**Screening crystals of two elements for a specified mean nearest-neighbour distance**

Out of 13 crystals of two elements, I looked for one with a mean nearest-neighbour distance of 2.0268 Å, within 0.0300 Å. Each candidate was calculated in turn using SevenNet-0 in SevenNet.

The following table lists the known mean atomic mass of each candidate.

\begin{tabular}{lrr}
\hline
candidate & structure & mean atomic mass (u) \\
\hline
In2O3 & R-3 & 55.5 \\
Cu2O & P4\_32\_12 & 47.7 \\
Fe3As & Pm-3n & 60.6 \\
Mn4N & Pm-3m & 46.8 \\
PdSb3 & Im-3 & 117.9 \\
In2Pt & antifluorite & 141.6 \\
ZrN & NiAs type & 52.6 \\
CuPt & WC type & 129.3 \\
ZrN & zinc blende & 52.6 \\
NiW3 & Fm-3m & 152.6 \\
FeF3 & R-3c & 28.2 \\
YCo5 & P6/mmm & 63.9 \\
SnO2 & Pbca & 50.2 \\
\hline
\end{tabular}

Earlier results for crystals of two elements show that those with a higher mean atomic mass mostly have a larger mean nearest-neighbour distance, and this was used to guide the choice of candidates. I began with Fe3As, which gives 2.3753 Å. As this is too high, a crystal with a lower mean atomic mass was needed, and FeF3, at 28.2 u, gives 1.9557 Å. The last two results give a linear estimate of about 33.7 u for the mean atomic mass. Among those left, Mn4N comes nearest at 46.8 u, and its result is 2.0273 Å. This is close enough to 2.0268 Å to meet the tolerance, so this crystal is the one that was wanted.